**Which pressure gives AlMoN2 (P-3m1) the density we want?**

At which pressure does the density of AlMoN2 (P-3m1) reach 6.92 g/cm³, to within 0.01 g/cm³? Calculations with PBEsol in VASP 6.6.1 can answer that. The search is confined to 0, 1.5, 3 and 6 GPa, as these are the only settings at which runs can be made.

At 0 GPa, the starting point, the result is 6.88 g/cm³.

The result so far is too low, and physics points the way: pressure raises the density. Moving accordingly to 1.5 GPa gives 6.91 g/cm³.

That is within the tolerance, so the search ends after two runs.